### Finding the biaxial strain in the (10-10) plane that gives InBAsP (P3m1) a chosen volume per atom

At which biaxial strain in the (10-10) plane does the volume per atom of InBAsP (P3m1) reach 18.630 Å³, within 0.040 Å³? We answer this with PBEsol calculations in GPAW. The setting must come from the list -1.6, -0.8, 0, +0.8 and +1.6 %, as these are the only values at which a run is possible.

We begin at 0 % and obtain 19.024 Å³.

The value so far is too high. Since stretching a crystal usually gives it more volume, the next run moves to -0.8 %, which gives 18.831 Å³.

Drawing a straight line through the last two results, we expect the target at about -1.63 %. The nearest setting we can use is -1.6 %, which yields 18.637 Å³.

The result is close enough to the target of 18.630 Å³, so no further run is needed.